### Finding the strain along [110] under uniaxial stress that gives Na2Mn2SbAs (P4mm) a set volume per atom

At which strain along [110] under uniaxial stress does the volume per atom of Na2Mn2SbAs (P4mm) reach 21.19 Å³, within 0.03 Å³? PBEsol calculations in VASP answer this. The available settings are -2.4, -1.2, 0, +1.2 and +2.4 %, and no others.

The run at 0 % comes first and returns 20.90 Å³. So far the result is too low, and stretching a crystal usually gives it more volume. The search therefore moves to +1.2 % and obtains 21.05 Å³. A linear estimate based on the last two runs gives about +2.3 %. The closest setting available is +2.4 %, with 21.19 Å³. This meets the target: at +2.4 % the value is 21.19 Å³.